The aim is to find the pressure at which Si2C (P3m1) has a density of 3.04 g/cm³, to within 0.01 g/cm³. Calculations were carried out with MACE-MPA-0 in MACE. Runs can be carried out at 0, 2, 4 and 6 GPa and at no other settings.

At 0 GPa, the initial calculation yields 2.95 g/cm³.
The result up to this point is too low. Given that pressure raises the density, the setting 2 GPa is taken next, and it gives 3.00 g/cm³.
According to a straight line through the last two values, the target should be met at roughly 3.6 GPa. The run at 4 GPa, the nearest setting available, gives 3.04 g/cm³.
The tolerance is satisfied with this run, which concludes the search after three runs.